## Finding the biaxial strain in the (0001) plane that gives Al4As3P (R3m) a chosen strain normal to the plane

We want the biaxial strain in the (0001) plane that brings the strain normal to the plane of Al4As3P (R3m) to -0.7 %, to within 0.2 %. Calculations with PBEsol in Quantum ESPRESSO 7.5 are used to find it. Calculations are available only at the following settings: -3, -1.5, +1.5 and +3 %.

Our first setting is -1.5 %. The result is 0.8 %. So far the result is too high, and a crystal that is stretched in a plane usually gets thinner across it. The search therefore moves to +3 %, on the side that corrects this, and obtains -1.5 %.

Fitting a straight line to the last two runs places the target at about +1.4 %. We take +1.5 %, the nearest available setting, which yields -0.8 %. That is close enough to -0.7 % to fall within the tolerance, and the search stops after three runs.